The search covers 15 crystals that contain gallium, with the goal of a band gap of 2.3 eV within 0.1 eV. One candidate at a time is calculated with LDA, run in GPAW 26.7.0. The mean nearest-neighbour distance of each candidate is already known from earlier calculations and is listed in the table below.

```
candidate  structure  mean nearest-neighbour distance (Å)
AlGaMo6         Pm-3                               2.5119
ScGa2         P6/mmm                               2.6048
Ga4As3P        P-43m                               2.3973
GaInBi2          R3m                               2.7481
GaAlAs2          R3m                               2.4387
Ga4SbP3        P-43m                               2.4028
GaInAsP         Pmm2                               2.4354
Ga3AlAs4          Pm                               2.4350
ScGa2N3         P3m1                               1.9741
Al3Ga5Te8       P3m1                               2.5474
Zr3Ga3In2      P-6m2                               2.8609
Al2GaAs3        Imm2                               2.4390
AlGa2SbP2      I-4m2                               2.4130
Ga7Pt3         Im-3m                               2.5513
LiGaS2         I-42d                               2.3021
```

Among crystals that contain gallium, a larger mean nearest-neighbour distance has mostly gone together with a smaller band gap in earlier results, and the search uses this as a guide. Starting with AlGa2SbP2, we obtain 0.6 eV. Since the last result is too low, ScGa2N3 is chosen next for its smaller mean nearest-neighbour distance of 1.9741 Å. The calculation gives 2.2 eV. This is the crystal the search was looking for, so no further candidates need to be checked.